## Locating a specified ionisation energy among films that contain gallium

Among 8 films that contain gallium, the search looks for one with an ionisation energy of 5.72 eV, within 0.03 eV. Each candidate is calculated separately with MS2 in VASP 6.6.1. Before these calculations, all structures had been relaxed with PBEsol. Earlier calculations give the band gap of each candidate, listed below.

| candidate | crystal structure | film | band gap (eV) |
|---|---|---|---|
| MgAlGaO4(11-20) | R3m | 6.3 Å | 2.875 |
| AlGa4AsP4(100) | Imm2 | 7.8 Å | 1.360 |
| GaInSb2(11-20) | R3m | 8.9 Å | 0.729 |
| Al2GaP2N(11-20) | P3m1 | 3.6 Å | 2.169 |
| AlGaPN(11-20) | P3m1 | 3.5 Å | 2.579 |
| AlGaO3(11-20) | R-3 | 9.8 Å | 2.589 |
| Al2GaIn3As3P3(010) | Cm | 12.3 Å | 1.352 |
| AlGaInP3(11-20) | P3m1 | 7.9 Å | 1.585 |

Among films that contain gallium, a larger band gap mostly goes with a higher ionisation energy, according to earlier results. This guides the choice of candidates.

The first candidate is GaInSb2(11-20), with an ionisation energy of 4.68 eV. With the value too low, AlGaInP3(11-20) follows, with a larger band gap of 1.585 eV. It yields 5.70 eV. With this value inside the tolerance, the crystal is the one sought, and the workflow finishes after two runs.